A search was made for the biaxial strain in the (100) plane that brought the in-plane stress of SiGe (C2/m) to 1.8 GPa, within 0.2 GPa, using calculations with PBE in GPAW. Only the settings -1.5, -0.75, +0.75 and +1.5 % were accessible to the calculations.

At +0.75 %, the initial calculation yielded 1.3 GPa. The current value was too low, and because more stretching needs more tensile stress, the search turned to the side this implied. At +1.5 % the result was 2.5 GPa. The search ended without a setting inside the tolerance. Results at the adjacent settings +0.75 % and +1.5 % bracketed the target of 1.8 GPa, with +0.75 % the closer at 1.3 GPa. Interpolating linearly, the target would have been reached at roughly +1.06 %.